Among 13 crystals that contain strontium, which has a mean nearest-neighbour distance of 2.423 Å? We accept a deviation of 0.020 Å. The mean nearest-neighbour distance comes from r2SCAN calculations in the unnamed plane-wave code, one candidate at a time. The mean atomic mass of every candidate is known in advance. It is listed below.

| candidate | structure | mean atomic mass (u) |
|---|---|---|
| Sr3Ti2RuO9 | P4/mmm | 40.24 |
| Sr2MgReS6 | Fm-3m | 57.81 |
| SrLa2O4 | Cmcm | 61.35 |
| Sr2TiSnO6 | I4/m | 43.78 |
| SrTaZnO4 | I4mm | 56.85 |
| SrZn3Cu2 | P6/mmm | 68.48 |
| Sr2CuI2Cl4 | I4/mmm | 70.49 |
| SrEuO2 | P2/m | 67.89 |
| BaSrZrSnO6 | F-43m | 53.09 |
| SrCdSi | P-6m2 | 76.04 |
| SrRu2As2 | I4/mmm | 87.92 |
| SrLaCuO4 | I4mm | 50.58 |
| BaSrHf2O6 | Cmmm | 67.79 |

Earlier results for crystals that contain strontium link the two properties: a higher mean atomic mass usually means a larger mean nearest-neighbour distance. We use this to choose. SrCdSi is tried first. Its mean nearest-neighbour distance is 2.886 Å. Since the value is too high, the next candidate has a lower mean atomic mass. That is BaSrZrSnO6, with 53.09 u. Its result is 2.231 Å. A straight line through the last two results puts the target at a mean atomic mass of about 59.82 u. The closest remaining candidate is SrLa2O4, at 61.35 u. It gives 2.415 Å. That matches the target of 2.423 Å. The search ends here.